We seek, among 10 sulfur-doped crystals, a crystal with a substitution energy of −0.72 eV. A deviation of 0.10 eV is accepted. Each candidate is calculated separately with PBEsol, using VASP.

For each candidate, the change in volume per atom has already been calculated. We collect these values here.

```
candidate	crystal structure	defect	change in volume (%)
Mg4AsCl5	P-62m	S-doped, cell of 30 atoms	0.72
AgBr	rock salt	S-doped, cell of 32 atoms	-0.52
MgAgSb	half-Heusler	S-doped, cell of 24 atoms	-1.39
AlInSbN	R3m	S-doped, cell of 28 atoms	-1.71
Sr2BBrN2	R-3m	S-doped, cell of 24 atoms	-1.41
MgSiAs2	I-42d	S-doped, cell of 32 atoms	-0.61
Cs2ReCl6	Fm-3m	S-doped, cell of 36 atoms	-0.47
Zr3HfCN3	R3m	S-doped, cell of 32 atoms	2.88
Cu4BrCl3	P3m1	S-doped, cell of 32 atoms	-0.02
TaCd2SbAs4	Pmm2	S-doped, cell of 32 atoms	-2.11
```

Among sulfur-doped crystals, a larger change in volume per atom mostly goes with a higher substitution energy. We use this to guide the search. The search starts with S-doped Cu4BrCl3, which gives 0.17 eV. Too high. We move to a smaller change in volume per atom and select S-doped MgSiAs2, with −0.61 %. There the value is 0.01 eV. The result lies above the target. We therefore turn to a crystal with a smaller change in volume per atom: S-doped MgAgSb, at −1.39 %. Its value is 0.30 eV. The result for S-doped MgAgSb moved away from the target, against the rule of thumb. The change in volume per atom is not all that counts. The search continues. Because the last value is too high, the next candidate should have a smaller change in volume per atom. S-doped TaCd2SbAs4, at −2.11 %, is chosen and yields −0.65 eV. The search is complete after four runs. This is the crystal sought.